Screening films that contain gallium for a target band gap

The search covers 11 films that contain gallium, with the goal of a band gap of 3.105 eV within 0.100 eV. One candidate at a time is calculated with r2SCAN, run in the unnamed code. Previous calculations supply the mean nearest-neighbour distance of all candidates, as shown in the table below.

```json
[
  {"candidate": "GaBiTeO6(11-20)", "crystal structure": "P312", "film": "7.8 Å", "mean nearest-neighbour distance (Å)": 1.924},
  {"candidate": "BaZnGaPt(11-20)", "crystal structure": "R3m", "film": "8.8 Å", "mean nearest-neighbour distance (Å)": 2.697},
  {"candidate": "GaIn3P4(010)", "crystal structure": "Cm", "film": "10.2 Å", "mean nearest-neighbour distance (Å)": 2.444},
  {"candidate": "GaHgSbTe(11-20)", "crystal structure": "R3m", "film": "4.4 Å", "mean nearest-neighbour distance (Å)": 2.640},
  {"candidate": "Al2GaIn3N6(010)", "crystal structure": "Cm", "film": "14.9 Å", "mean nearest-neighbour distance (Å)": 1.934},
  {"candidate": "Al2Ga3InSb6(10-10)", "crystal structure": "P31m", "film": "6.6 Å", "mean nearest-neighbour distance (Å)": 2.655},
  {"candidate": "Ga2InB2Sb5(11-20)", "crystal structure": "R3m", "film": "6.1 Å", "mean nearest-neighbour distance (Å)": 2.345},
  {"candidate": "InGaZnO4(11-20)", "crystal structure": "R3m", "film": "8.2 Å", "mean nearest-neighbour distance (Å)": 1.940},
  {"candidate": "NbGaO4(001)", "crystal structure": "P2/c", "film": "9.9 Å", "mean nearest-neighbour distance (Å)": 1.884},
  {"candidate": "GdGaO3(11-20)", "crystal structure": "–", "film": "7 Å, Ga at the surface", "mean nearest-neighbour distance (Å)": 1.917},
  {"candidate": "AlGa4P5(100)", "crystal structure": "Imm2", "film": "7.8 Å", "mean nearest-neighbour distance (Å)": 2.331}
]
```

In earlier results for films that contain gallium, candidates with a larger mean nearest-neighbour distance have mostly had a smaller band gap. This is used here to narrow the choice.

1. We begin with GaHgSbTe(11-20), for which the calculation gives 1.411 eV.
2. Since the last result is too low, InGaZnO4(11-20) is chosen next for its smaller mean nearest-neighbour distance of 1.940 Å. The calculation gives 1.895 eV.
3. The value is below the target. The next candidate therefore has a smaller mean nearest-neighbour distance: NbGaO4(001), at 1.884 Å, gives 3.051 eV.

This crystal is therefore the one that was looked for, and the search ends here.